The task is to find which of 10 crystals of space group P6_3/mmc has a volume per atom of 14.4 Å³, within 0.5 Å³. For this, the volume per atom of one candidate after another is calculated with PBE, using VASP. The following table lists the mean atomic mass of each candidate, which is already known.

\begin{tabular}{lr}
\hline
candidate & mean atomic mass (u) \\
\hline
Zn4AlInO7 & 40 \\
In4Ni3Cu5 & 79 \\
ScTaN2 & 63 \\
CrSb & 87 \\
DyNi9Au2 & 90 \\
GaFe3 & 59 \\
GdMnPb & 140 \\
Cs6K3MnSb4 & 104 \\
YAgO2 & 57 \\
Hf2AlCo3 & 93 \\
\hline
\end{tabular}

The choice of candidates can be guided by earlier results for crystals of space group P6_3/mmc. In those, the volume per atom was mostly larger when the mean atomic mass was higher.

A value of 10.9 Å³ is obtained for ScTaN2, the first candidate. This result is too low, so a crystal with a higher mean atomic mass is chosen next: In4Ni3Cu5, whose mean atomic mass is 79 u. It gives 14.8 Å³. Since the result is close enough to the target, 14.4 Å³, this crystal is taken as the answer.